For Si2GeN4 (P2_1/m), we are looking for the biaxial strain in the (001) plane that gives a volume per atom of 11.95 Å³ within 0.02 Å³. Each run is a GFN1-xTB calculation in tblite 0.8.0. We can carry out the calculations at -0.8, 0, +0.8 and +1.6 %, and at no other settings.

First up is the run at 0 %, which gives 11.83 Å³.

So far the result is too low. Since stretching a crystal usually gives it more volume, we moved to +1.6 % next, and that gave 12.06 Å³.

Following a straight line through the last two runs, the target should be near +0.83 %. At +0.8 %, the nearest setting available, we get 11.95 Å³.

This meets the target of 11.95 Å³ within the tolerance, and the search is finished.